# Finding a crystal with a given band gap among crystals that contain calcium

The goal is a band gap of 2.5 eV, within 0.4 eV, among 15 crystals that contain calcium. Each candidate is calculated in turn, using GLLB-SC in GPAW. Prior to these calculations, each structure was relaxed using PBE.

Known values of mean atomic mass for all candidates:

```
candidate	mean atomic mass (u)
CaTi2PbO6 (P4mm)	43.90
CaBi2O4 (Cmcm)	74.58
CaLiAlF6 (P312)	20.89
CaPdF6 (R-3)	32.56
CaPdCl6 (R-3)	44.90
CaZrO3 (cubic perovskite)	35.86
CaMg2Sb2 (P-3m1)	66.44
CaTe (rock salt)	83.84
Ca2SbPO6 (Fm-3m)	32.89
CaClF (P6_3/mmc)	31.51
SrCaTeS (R3m)	71.84
CaCl2 (rutile)	36.99
SrCaLi8B4O12 (P2/m)	16.09
SrCaH4 (Pmn2_1)	21.96
CaMg3F8 (Pm-3m)	22.08
```

The choice is guided by earlier results for crystals that contain calcium: where the mean atomic mass is higher, the band gap is mostly smaller. First up is CaMg3F8: 11.5 eV. Above target, so we choose a higher mean atomic mass. CaBi2O4 (74.58 u) gives 2.5 eV. This crystal is the one sought, so the search ends after two runs.